Which of these 15 crystals of space group P3m1 has a minimum direct gap of 0.68 eV, within 0.06 eV? I calculated the minimum direct gap one candidate at a time with rVV10 in VASP 6.6.1.

Here is the mean nearest-neighbour distance for each candidate, taken from earlier calculations.

```
candidate,mean nearest-neighbour distance (Å)
W2SeS3,2.467
Sn4TeS7,2.705
GeBi3SbSe7,2.912
W4TeS7,2.474
W2TeS3,2.505
PtSO,2.250
GeBiSb3Te7,3.090
InGeSb3S7,2.708
ScGeSb3S7,2.683
Ge3I5Br,3.019
ZnPbSe2,2.619
ScGe2SbS5,2.659
ZnS,2.364
HfSnSeS3,2.618
WMoSe3S,2.534
```

Earlier results for crystals of space group P3m1 show that those with a larger mean nearest-neighbour distance mostly have a smaller minimum direct gap. That guides which candidate to try.

First candidate: WMoSe3S. Its minimum direct gap comes out at 0.83 eV. The result is above the target, so the next candidate should have a larger mean nearest-neighbour distance. HfSnSeS3 has 2.618 Å and comes out at 1.19 eV. Against the rule of thumb, HfSnSeS3 moved away from the target. Mean nearest-neighbour distance is a guide, not the whole story. As the result is too high, GeBi3SbSe7 is calculated next, its mean nearest-neighbour distance of 2.912 Å being larger. It yields 0.16 eV. A linear estimate from the two most recent results suggests a mean nearest-neighbour distance of approximately 2.764 Å. The nearest remaining candidate is InGeSb3S7, with 2.708 Å, which yields 0.54 eV. A straight line through the last two results puts the target at a mean nearest-neighbour distance of about 2.633 Å. Among the remaining candidates, ZnPbSe2 comes nearest, at 2.619 Å. It gives 1.17 eV. The last two results, joined by a straight line, point to a mean nearest-neighbour distance of about 2.688 Å. Among the candidates left, ScGeSb3S7 is nearest, with 2.683 Å, and gives 0.68 eV. This result fits, so this crystal is the answer and the search ends.